We want the pressure at which VCl3 (R-3) has a density of 3.522 g/cm³. A deviation of up to 0.030 g/cm³ is acceptable. The calculations use PBE+D3(BJ) in VASP 6.6.1. Runs are available only at 0, 2, 4 and 6 GPa.

We begin at 0 GPa. The result is 2.976 g/cm³. So far the value is too low. We know that pressure raises the density. The search therefore moves to 2 GPa. The result is 3.217 g/cm³.

The last two runs define a straight line. That line hits the target at roughly 4.5 GPa. The run at 4 GPa, the nearest setting, gives 3.382 g/cm³. A linear estimate from the last two runs points to about 5.7 GPa. The closest setting we can use is 6 GPa. The result there is 3.514 g/cm³. This falls within the tolerance. No further runs are needed.

For reference, the next table gathers all of these runs in the order in which they were done.

```
pressure (GPa)	density (g/cm³)
0	2.976
2	3.217
4	3.382
6	3.514
```